**Shear strain between [001] and [110] and the minimum direct gap of ScN (rock salt)**

We seek the shear strain between [001] and [110] at which ScN (rock salt) has a minimum direct gap of 2.01 eV, within 0.01 eV. The answer comes from HSE06 calculations in VASP 6.6.1. These calculations start from structures relaxed beforehand with PBE. Only the settings 0, +0.75, +1.5 and +2.25 % are available for runs.

A first run at 0 % gives 2.03 eV.
The search started from an extreme setting. That run gave a value that was too high. All remaining settings therefore lie on one side. The next choice was +1.5 %, which gave 1.97 eV.
By a linear estimate from the last two runs, the target lies near +0.50 %. The closest setting is +0.75 %. Its result is 2.00 eV.
The result lies within the tolerance. No further runs are needed.